The aim is to find the biaxial strain in the (0001) plane at which SrMg2N2 (P-3m1) has a longitudinal speed of sound of 7.01 km/s, within 0.01 km/s. The runs use PBEsol in Quantum ESPRESSO 7.5. Runs can be made at -0.8, 0, +0.8 and +1.6 % only.

The first run is made at 0 %. The result is 7.19 km/s.

The value is above the target. The direction is not yet known, so a second run follows at -0.8 %. The result is 7.27 km/s.

By a linear estimate, the target lies at about +1.80 %. The run is made at +1.6 %, the nearest possible setting. It yields 7.01 km/s.

This is close enough to the target. The search took three runs in all.